The search concerns Ni3PdSi3Ge (Pm) and asks which pressure brings its volume per atom to 12.834 Å³, within 0.060 Å³. The answer is obtained from PBE calculations in VASP 6.6.1. Calculations are available only at 0, 4, 8, 12 and 16 GPa.

A first calculation at 16 GPa yields 12.249 Å³. So far the result is too low. It is known that pressure lowers the volume per atom. The search therefore moves to 12 GPa, and the result there is 12.476 Å³.

A straight line through the two most recent results suggests the target near 5.7 GPa. The closest available setting is at 4 GPa, and there the value is 13.018 Å³. The last two results, joined by a straight line, point to about 6.7 GPa. The nearest available setting is used, at 8 GPa, and gives 12.733 Å³. Between the neighbouring settings 4 GPa and 8 GPa the result passes through 12.834 Å³, but neither setting gives a value within the tolerance. The closest result, 12.733 Å³, belongs to 8 GPa. A linear estimate places the target at about 6.6 GPa.